At which biaxial strain in the (001) plane does the volume per atom of Ru5Si3 (Pbam) come to 12.866 Å³, within 0.020 Å³? This was determined from PBEsol calculations in VASP 6.6.1. Only the settings -0.8, 0, +0.8 and +1.6 % are accessible in the present set of runs.

A first calculation at 0 % results in 12.758 Å³.

At this stage the result was too low. It is known that stretching a crystal usually gives it more volume, so +1.6 % was chosen next, giving 12.986 Å³.

Linear estimation from the last two results places the target near +0.76 %, so we ran +0.8 %, which yields 12.871 Å³.

This lies within the tolerance, and the search for 12.866 Å³ ended after three runs.